We search among 8 crystals that contain germanium for one whose effective electron mass equals 0.761 mₑ to within 0.020 mₑ. Each candidate is calculated in turn, using optB88-vdW in CP2K. The structures used here were not relaxed with the same method but had been relaxed beforehand with r2SCAN.

The minimum direct gap of every candidate is already known from earlier calculations, as the following table shows.

| candidate | minimum direct gap (eV) |
|---|---|
| ScGaSiGeO7 (P1) | 3.999 |
| Si4GeSnN8 (Pm) | 3.142 |
| Ge2SiN4 (Cc) | 2.835 |
| Si7Ge3 (I-4m2) | 0.619 |
| GeSnO4 (P-42_1m) | 1.180 |
| GeC3O8 (C2) | 4.451 |
| Sc2GeS4 (I-4m2) | 1.004 |
| HfGeO4 (I4_1/a) | 4.546 |

Earlier results for crystals that contain germanium show that those with a larger minimum direct gap mostly have a larger effective electron mass as well. This trend guides the choice of which candidate to try next.

We start with Ge2SiN4, for which the calculation gives 0.314 mₑ. The result falls short of the target. We therefore choose HfGeO4, with its larger minimum direct gap of 4.546 eV, and the calculation gives 0.750 mₑ. Because this result meets the target of 0.761 mₑ within the tolerance, this crystal is the one the search was after.